A search over pressure for the wanted lattice parameter a of ZrTiGe2 (Pmmn)

Here is the question. At which pressure does the lattice parameter a of ZrTiGe2 (Pmmn) reach 3.7618 Å, within 0.0040 Å? We answer it with PBEsol calculations in GPAW. The catch is that runs exist for 0, 3, 6 and 9 GPa and for nothing in between.

First try: 0 GPa. That gives 3.7852 Å.

The value came out too high. What we know is that pressure usually shortens the lattice parameters. So 6 GPa is the sensible next step. It gives 3.7358 Å.

From a straight line through the last two runs, the target sits at roughly 2.8 GPa. Running at 3 GPa, the closest option, gives 3.7595 Å.

This is close enough to 3.7618 Å. We are done, after three runs.